The band gap of GaIn3Te4 (single layer) and the strain along a shortest lattice vector under uniaxial stress needed to hit the target

To see where the band gap of GaIn3Te4 (single layer) comes to 1.59 eV within 0.01 eV, I varied the strain along a shortest lattice vector under uniaxial stress and calculated each case with r2SCAN in VASP 6.6.1. The settings available to me are -1.5, -0.75, 0, +0.75 and +1.5 %, and nothing in between.

Starting at 0 %, I got a value of 1.64 eV. That is too high, and from one run I couldn't tell which way to go, so I tried −1.5 % next. It gave 1.77 eV. A linear estimate from the two latest runs gives about +0.58 %. The nearest available setting is +0.75 %, and there the result was 1.58 eV. That falls within the tolerance, so I did not need further runs. It took three runs in all.